The target is a band gap of 6.24 eV ± 0.01 eV for ZnF2 (rutile). The required pressure is found from HSE06 runs in VASP 6.6.1. The calculations use structures previously relaxed with PBEsol. The accessible settings are restricted to 0, 4, 8 and 16 GPa.

A first calculation at 0 GPa yields 6.07 eV.
An end setting was tried first, and its result fell below the target. Settings on one side are left, so 8 GPa is run next, yielding 6.15 eV.
A linear estimate from the last two runs points to about 17.0 GPa. We run the nearest setting, 16 GPa, and obtain 6.24 eV.
This meets the target of 6.24 eV within tolerance, ending the search after three runs.